# Finding the right biaxial strain in the (001) plane for a chosen strain normal to the plane in Sr3Ge2As4 (P2_1/c)

Our target is a strain normal to the plane of -1.77 % for Sr3Ge2As4 (P2_1/c), within 0.20 %, and the setting to vary is the biaxial strain in the (001) plane. Each run is a PBEsol calculation in VASP 6.6.1. The calculations can only be run at a fixed set of settings, however: -2, -1, +1 and +2 %.

At -1 %, the starting point, the result is 0.82 %. At this point the value is too high. It is well established that a crystal that is stretched in a plane usually gets thinner across it, so +2 % is the sensible next step. It gives -1.75 %. That is within the tolerance, so the search stops here.